The question here is at which share of Al replaced by Ga the density of AlInO3 (R3c) reaches 6.74 g/cm³, within 0.04 g/cm³. Calculations with MACE-MPA-0 in MACE 0.3.16 are used to answer it. Only the settings 0, 25, 50, 75 and 100 % were available for the runs.

First, 50 % is tried, giving 6.38 g/cm³. Since the value is too low and one run alone cannot show the direction, a second run follows at 75 %, giving 6.57 g/cm³. Linear estimation from the last two runs gives about 97 %. Of the available settings, 100 % lies nearest, and it yields 6.76 g/cm³. Since this result is close enough to the target of 6.74 g/cm³, the search ends.